Which of the crystals of two elements has the wanted elastic constant C44

Below, 12 crystals of two elements are examined one at a time until one has an elastic constant C44 within 5 GPa of 29 GPa. Each elastic constant C44 is calculated with PBE in VASP 6.6.1.

For each candidate, the mean nearest-neighbour distance from earlier calculations is as follows.

```
candidate           mean nearest-neighbour distance (Å)
EuTe (rock salt)                                  3.260
SiO2 (R32)                                        1.629
MnS (R-3m)                                        2.565
ZnSe (wurtzite)                                   2.483
LaP (rock salt)                                   3.025
LuN (rock salt)                                   2.376
ErH2 (fluorite)                                   2.264
ZrBe5 (P6/mmm)                                    2.250
OsS2 (Pa-3)                                       2.304
Fe3Si (Fm-3m)                                     2.426
CaTl (CsCl type)                                  3.381
Cu3Au (Cu3Au type)                                2.674
```

Among crystals of two elements, a larger mean nearest-neighbour distance has mostly gone with a lower elastic constant C44 in earlier results. We use this to pick the next candidate. We start with LuN. Its elastic constant C44 is 147 GPa. The value is too high, which points to a larger mean nearest-neighbour distance. The next choice, CaTl at 3.381 Å, yields 26 GPa. This crystal meets the target of 29 GPa, and the search stops after two runs.